Calculations with SevenNet-l3i5 in SevenNet 0.13.0 were made, one candidate at a time, to find which of 12 crystals that contain silver had a density of 2.88 g/cm³ within 0.20 g/cm³.

The table below lists the known mean atomic mass of each candidate.

| candidate | mean atomic mass (u) |
|---|---|
| Ag7AuSn (Imm2) | 119 |
| AgSn3 (Cmmm) | 116 |
| InAg3Au (R3m) | 127 |
| InAgS2 (Aem2) | 72 |
| InAg3 (Cu3Au type) | 110 |
| LaTa2AgO7 (P4/mmm) | 66 |
| AgBiO3 (R-3) | 73 |
| Co4Cu3Ag (I4/mmm) | 67 |
| GaAgO2 (P6_3/mmc) | 52 |
| Ni3AgSn2Sb (Cm) | 92 |
| Li3AgH4F8 (R-3m) | 18 |
| CoAgMo6 (Pm-3) | 93 |

Among crystals that contain silver, earlier results had shown that the density was mostly higher where the mean atomic mass was higher. The candidates were picked with this in mind. The search began with LaTa2AgO7, which gave 7.14 g/cm³. Being too high, the result pointed to a lower mean atomic mass. Li3AgH4F8 (18 u) was calculated next and gave 2.83 g/cm³. This crystal met the target within the tolerance, so the search ended here.